Strain normal to the plane of Y6ScGaN8 (P2/m) as a function of biaxial strain in the (001) plane

The aim is to find the biaxial strain in the (001) plane for which Y6ScGaN8 (P2/m) has a strain normal to the plane of 1.650 %, to within 0.200 %. Calculations with MACE-MPA-0, carried out in MACE, serve this purpose. For this purpose, computations are limited to the values -3, -1.5, +1.5 and +3 %.

The first run, at +3 %, gives −1.623 %. The result so far is too low. The relation that a crystal that is stretched in a plane usually gets thinner across it determines the side on which the search continues, and the calculation at −1.5 % yields 0.779 %. According to a linear estimate from the last two runs, the target lies at about −3.1 %. The calculation is carried out at −3 %, the nearest available setting, and produces 1.551 %. This value lies within the tolerance, and the search concludes.